Goal: an effective hole mass of 1.327 mₑ, within 0.050 mₑ, among 13 crystals that contain silicon. The effective hole mass comes from PBEsol calculations in the unnamed plane-wave code, one candidate at a time.

Below, the candidates are listed with their band gap, taken from earlier calculations.

```
candidate              band gap (eV)
SiC5 (P-3m1)                    0.51
Zr3Mn3Ir3SiGe2 (Imm2)           0.40
MgSiO3 (R3c)                    5.42
Si3Ge2SnN8 (C2/m)               1.23
Si3Ge3N8 (Cc)                   3.43
TiSi3O8 (C2/m)                  1.74
SnSiO4 (Cmmm)                   2.11
CaLa2SiO6 (R-3)                 4.22
BeAl2SiP4 (I-42m)               1.17
Si4GeC5 (R3m)                   1.10
CaSiP2 (I-42d)                  1.10
MgCu2SiSe2S2 (Fmm2)             1.21
HfSi4C5 (R3m)                   1.17
```

Earlier results for crystals that contain silicon show that those with a larger band gap mostly have a larger effective hole mass. This guides the choice of the next candidate.

Starting with Zr3Mn3Ir3SiGe2, the effective hole mass is 0.282 mₑ.

The result is below the target. I turn to a crystal with a larger band gap, Si3Ge3N8 (3.43 eV), which gives 1.477 mₑ.

The result is above the target. I turn to a crystal with a smaller band gap, SnSiO4 (2.11 eV), which gives 1.349 mₑ.

So this is the crystal that fits the target of 1.327 mₑ. The search ends after three runs.